Which of 12 crystals of space group R-3m that contain sulfur has a longitudinal speed of sound of 3.92 km/s, within 0.09 km/s? The longitudinal speed of sound is calculated with MACE-MPA-0 in MACE, one candidate at a time. The following table collects the volume per atom of the candidates from earlier calculations.

| candidate | volume per atom (Å³) |
|---|---|
| Cs4SeS | 48.485 |
| CsCrS2 | 22.911 |
| Sn3PbS4 | 25.636 |
| Cd4SnS5 | 21.634 |
| Ni2SeS | 14.250 |
| Ge2SeS | 21.442 |
| HfSn3Se4S4 | 26.016 |
| Sc2Ni3S2 | 15.110 |
| MoSn3S8 | 23.318 |
| SrMgS2 | 22.548 |
| Sc3S2 | 19.504 |
| GeSnS2 | 22.569 |

Earlier data on crystals of space group R-3m that contain sulfur show a tendency that helps here. Those with a larger volume per atom mostly have a lower longitudinal speed of sound, and the next candidate is chosen accordingly.

The first calculation, for GeSnS2, gives a longitudinal speed of sound of 4.60 km/s.

The value is too high. A larger volume per atom should help, so HfSn3Se4S4 (26.016 Å³) is next. Its result is 3.30 km/s.

Joining the last two results by a straight line, the target falls at a volume per atom of roughly 24.372 Å³. Among those left, MoSn3S8 with 23.318 Å³ is nearest, and its result is 3.87 km/s.

With this result the search is complete, and this is the crystal that was looked for.